The task is to find the pressure at which InB2As3 (P-6m2) has a lattice parameter c of 21.229 Å, within 0.050 Å, using PBE+D3(BJ) calculations in VASP 6.6.1. Runs are possible at 0, 1, 2 and 4 GPa, and at no other settings.

Starting at 1 GPa, the calculation gives 21.474 Å. It is well established that pressure usually shortens the lattice parameters. Given that the current value is too high, 4 GPa is the natural next choice, and it yields 20.817 Å. The last two points, joined by a straight line, suggest about 2.1 GPa. Taking the nearest setting, 2 GPa, the result is 21.217 Å. This lands close enough to the target of 21.229 Å, and the search stops there.